## Tuning the volume per atom of TiNiMo2Ge8 (Pm) by varying the biaxial strain in the (010) plane

We sought the biaxial strain in the (010) plane at which the volume per atom of TiNiMo2Ge8 (Pm) reaches 16.293 Å³, within 0.030 Å³. The volume per atom was calculated with PBE in VASP. Only -3, -2, -1 and 0 % are available as settings for the runs.

The first run, at -1 %, gives 16.074 Å³. The current result is too low. Because stretching a crystal usually gives it more volume, the search moved to 0 %, which gave 16.278 Å³. The search stops here, since the result matches 16.293 Å³ within the tolerance.